For Zr3PbO4F6 (Fm-3m), the aim is to find the biaxial strain in the (001) plane at which the density comes to 6.701 g/cm³, within 0.010 g/cm³, using PBEsol calculations in VASP. Only the settings -1.5, -0.75, 0, +0.75 and +1.5 % were available for the runs.

Starting at 0 %, the calculation gives 6.756 g/cm³. It is known that stretching a crystal usually lowers its density. With the present value too high, the next run therefore uses +0.75 %, which yields 6.707 g/cm³. Since this result is close enough to the target of 6.701 g/cm³, the search ends.